The aim here is to find the biaxial strain in the (001) plane at which the mean nearest-neighbour distance of CaLi2GeO4 (I-42m) comes to 1.96 Å, within 0.01 Å. Each step is a PBE calculation run in CP2K 2026.2. Calculations are available only at 0, +1.5, +3 and +4.5 %, so the answer has to be one of these settings.

The first run, at +3 %, gives 1.94 Å. +4.5 % is the next choice: the value is too low, and stretching a crystal usually moves its atoms apart. It yields 1.96 Å. This is within the tolerance, so the search ends here.